Using VASP with rev-vdW-DF2, we determine the biaxial strain in the (0001) plane at which the volume per atom of MoTe2 (P6_3/mmc) comes to 25.676 Å³, allowing a tolerance of 0.070 Å³. Runs are limited to -2, -1, 0, +1 and +2 %, and no intermediate settings are available.

Starting at 0 %, we obtain 25.363 Å³.
Physically, stretching a crystal usually gives it more volume. As the value so far is too low, the next run was made with +1 %, which yields 25.725 Å³.
This lies within the tolerance, and the search is complete after two runs in total.
From an interpolation between the runs, exactly 25.676 Å³ would lie near +0.86 %.